Goal: the pressure at which the lattice parameter b of ZrVSiGe (Pmm2) reaches 7.228 Å, within 0.007 Å. Calculations with PBEsol in GPAW answer this. Calculations can be run at 0, 2.5, 5, 7.5 and 10 GPa and at no other settings.

Run 1 at 7.5 GPa gives 7.210 Å.

The value so far is too low. Since pressure usually shortens the lattice parameters, the next run used 2.5 GPa, which gave 7.279 Å.

Between 2.5 GPa and 7.5 GPa lies the target, so we run at 5 GPa. It gives 7.244 Å.

Neither 5 GPa nor 7.5 GPa, adjacent among the available settings, comes within tolerance of the target, although 7.228 Å lies between their results. The nearer one is 5 GPa (7.244 Å). Interpolating linearly, the target would be reached at about 6.2 GPa.